Which of 10 crystals of space group R3m has a minimum direct gap of 1.413 eV, to within 0.050 eV? We calculate the minimum direct gap for one candidate at a time, using r2SCAN in the unnamed plane-wave code. Before we begin, it helps to look at the mean nearest-neighbour distance of each candidate, known from earlier calculations.

```
candidate      mean nearest-neighbour distance (Å)
Si3GeSn                                       2.43
Al4In4Sb3AsP4                                 2.47
Zn4CdTeSe4                                    2.50
Zn3CdO4                                       1.98
Al5Sb2P3                                      2.44
Cd3Hg2Se2S3                                   2.57
HfSiC2                                        1.97
Sc2GaIn2N5                                    2.24
CdHgS2                                        2.55
ZnAlTlO4                                      1.96
```

In earlier results for crystals of space group R3m, the mean nearest-neighbour distance and the minimum direct gap mostly move in opposite directions, with a larger mean nearest-neighbour distance going with a smaller minimum direct gap. This tells us which candidate to pick. We begin with CdHgS2, which gives a minimum direct gap of 0.511 eV. That falls short of the target, so we choose a candidate with a smaller mean nearest-neighbour distance, namely Si3GeSn at 2.43 Å. The calculation gives 0.223 eV. The result for Si3GeSn has moved away from the target, against the rule of thumb, so mean nearest-neighbour distance is not all that counts. We carry on with the search. Since the value is too low, we look for a smaller mean nearest-neighbour distance. Zn3CdO4 has 1.98 Å, and its result is 0.535 eV. We are below the target, so we go to ZnAlTlO4, whose mean nearest-neighbour distance is smaller at 1.96 Å. This gives 1.379 eV. That falls within the tolerance, so the search among the crystals is complete.